**Searching among crystals that contain hafnium for a given Young's modulus**

The goal is a Young's modulus of 125 GPa, to within 10 GPa, among 11 crystals that contain hafnium. Candidates are calculated one after another with PET-OMAD-S in UPET 0.3.1. Previous calculations provide the volume per atom for each candidate, shown in the table.

```
candidate           volume per atom (Å³)
Hf2Sn2TeS7 (Cm)                     23.8
Hf4SeS7 (R3m)                       22.4
HfAl3 (Cu3Au type)                  16.7
HfTa2Si6 (C222)                     14.8
HfTa2Nb2C5 (P-1)                    11.2
Hf3TaC4 (Pm-3m)                     11.8
Hf2Ta2NbC5 (Imm2)                   11.4
Zr2Hf2CN3 (Imm2)                    11.8
Hf2Ni2GeSn (P-4m2)                  17.3
HfTaN2 (P-6m2)                      10.9
HfSnS4 (C2/c)                       23.7
```

In earlier results for crystals that contain hafnium, volumes per atom and Young's moduli mostly move in opposite directions: a larger volume per atom, a lower Young's modulus. The selection follows this trend.

First run: Hf4SeS7, giving 71 GPa.

The result is below the target. We move to a smaller volume per atom and take HfAl3 (16.7 Å³), which gives 121 GPa.

The crystal fits the target 125 GPa. The search is finished.